At what thickness of a film with (10-10) faces does the electron affinity of InSb (wurtzite) come to 3.90 eV, within 0.02 eV? To find out, calculations were run with HSE06 in VASP. All structures had first been relaxed using r2SCAN, and these calculations start from the relaxed geometries. Calculations are available only at the settings 4, 8, 11.9 and 15.9 Å.

At 4 Å, the first calculation yields 3.43 eV. The result of the first run, made at an end of the range, is too low. Only settings on one side are left, and 11.9 Å comes next, giving 3.76 eV. A further step in the same direction is needed, as the target was not yet reached. At 15.9 Å, the result is 3.91 eV. This meets the target of 3.90 eV within the tolerance, and the search concludes after three runs.